Which of 12 crystals that contain aluminium has a phonon-limited electron mobility at 300 K of 6137.29 cm²/(V s), within 90.00 cm²/(V s)? We calculated the phonon-limited electron mobility at 300 K with r2SCAN in VASP, one candidate at a time. For the mobility, the bands were fitted to HSE06 in VASP, and the electron–phonon couplings come from a GGA in Quantum ESPRESSO. Values of the effective electron mass from earlier calculations are collected for all candidates in the following table.

| candidate | electron mass (mₑ) |
|---|---|
| AlN (wurtzite) | 0.31 |
| Al4C3 (R-3m) | 0.35 |
| AlGaTlP3 (P3m1) | 0.10 |
| AlP (zinc blende) | 0.32 |
| AlGa2InAs4 (P-4m2) | 0.06 |
| LiAlC (half-Heusler) | 0.27 |
| GaAl3N4 (P-43m) | 0.45 |
| AlGa2InP4 (Amm2) | 0.21 |
| AlIn2AsP2 (I-4m2) | 0.11 |
| AlB2SbP2 (P3m1) | 0.36 |
| Al2BAs3 (P3m1) | 0.12 |
| Al2AsP (R3m) | 0.32 |

Among crystals that contain aluminium, a larger effective electron mass has mostly been found together with a lower phonon-limited electron mobility at 300 K in earlier results, and the selection of candidates was guided accordingly.

The calculation for AlGa2InP4, taken first, gives 624.12 cm²/(V s).

With the value below the target, the search moved to AlGa2InAs4, a crystal with a smaller effective electron mass (0.06 mₑ), which gives 6191.95 cm²/(V s).

This crystal thus satisfies the target of 6137.29 cm²/(V s) within the tolerance and is the one sought.